For AlB2N3 (P-6m2), the aim is to find the pressure at which the density comes to 2.71 g/cm³ within 0.02 g/cm³. Calculations with PBE+D3(BJ), carried out in ABINIT 10.8.3, settle the matter. The search is confined to the settings 0, 2, 4 and 6 GPa, since these are the only ones at which a run can be made.

We begin at 0 GPa, where the calculation gives 2.33 g/cm³. It is known that pressure raises the density. With the current value too low, this fixes the side on which the search must continue, and the run with 4 GPa returned 2.62 g/cm³. A linear estimate from the last two results places the target at about 5.2 GPa, so the next run is made at 6 GPa, the closest setting available, and gives 2.72 g/cm³. The value is within the tolerance, so the search stops at this point.